Crystals of space group P-3m1 with a given volume per atom

The volume per atom of 12 crystals of space group P-3m1 is calculated one by one with PBE in the unnamed code until one comes to 13.74 Å³ within 0.60 Å³. Known values of mean atomic mass for all candidates:

| candidate | mean atomic mass (u) |
|---|---|
| Nb3Si2 | 67 |
| Zn7O | 59 |
| SnPb5Se6 | 136 |
| Zr2H3 | 37 |
| Ca2Ge2N | 48 |
| Hf2SiO4 | 64 |
| Si2B3 | 18 |
| ScAl3N3 | 24 |
| Pt3Ir4 | 193 |
| Ir5Ru | 177 |
| Mg3CdTe4 | 87 |
| La2O | 98 |

In earlier results for crystals of space group P-3m1, those whose mean atomic mass is higher mostly have a larger volume per atom. The selection follows this rule, restricted to crystals of space group P-3m1.

A first calculation for Si2B3 yields 9.45 Å³. This is too low, so a crystal with a higher mean atomic mass is next: Ca2Ge2N, with 48 u. It gives 20.67 Å³. The last two results, joined by a straight line, point to a mean atomic mass of about 29 u. Of the remaining crystals, ScAl3N3 (24 u) is nearest, with 13.64 Å³. With this result the crystal meets the target of 13.74 Å³, after three runs in all.